**Search over biaxial strain in the (001) plane for the density of Nb2NiSnO8 (C2/m)**

Which biaxial strain in the (001) plane brings the density of Nb2NiSnO8 (C2/m) to 4.822 g/cm³, within 0.007 g/cm³? PBE calculations in VASP are made at several settings to find out. Runs are available only at -1, -0.5, 0, +0.5 and +1 %.

The run at 0 % comes first and gives 4.843 g/cm³. So far the value was too high. The next setting, +1 %, lies on the side indicated by the fact that stretching a crystal usually lowers its density. Its result was 4.778 g/cm³.

By a straight line through the two latest values, the target lies at about +0.32 %. At +0.5 %, the nearest setting, the result is 4.810 g/cm³. No available setting meets the target of 4.822 g/cm³. The results for the neighbouring settings 0 % and +0.5 % bracket it, but both lie outside the tolerance. +0.5 % comes closest, at 4.810 g/cm³. A straight line between the two results crosses the target near +0.32 %.

All runs are listed below in the order in which they were carried out.

| strain (%) | density (g/cm³) |
|---|---|
| 0 | 4.843 |
| 1 | 4.778 |
| 0.5 | 4.810 |